The question here is at which biaxial strain in the (0001) plane the minimum direct gap of ZnS (P6_3mc) reaches 2.699 eV, within 0.004 eV. Calculations with SCAN in VASP are used to answer it. The structures used here come from an earlier relaxation with r2SCAN. Runs are possible at -1.6, -0.8, 0, +0.8 and +1.6 % and at no other setting.

The first run, at 0 %, gives 2.682 eV. Since the result is too low and the direction is not known from a single run, we try +0.8 %. This gives 2.603 eV. The direction was wrong. A run on the other side, at −0.8 %, gives 2.700 eV. With this result inside the tolerance, the search for 2.699 eV is complete after three runs.